This section determines the strain along a shortest lattice vector under uniaxial stress at which the minimum direct gap of WSeS (single layer) equals 1.73 eV to within 0.01 eV, using r2SCAN calculations in GPAW. The set of settings at which runs are possible is limited to 0, +1, +2 and +4 %.

Starting at +4 %, the calculation returns 1.57 eV.

The search began at an extreme of the available settings. The value obtained there was too low, which leaves only settings on one side. Of these, +1 % is taken next and gives 1.73 eV. With this result inside the tolerance, the search ends.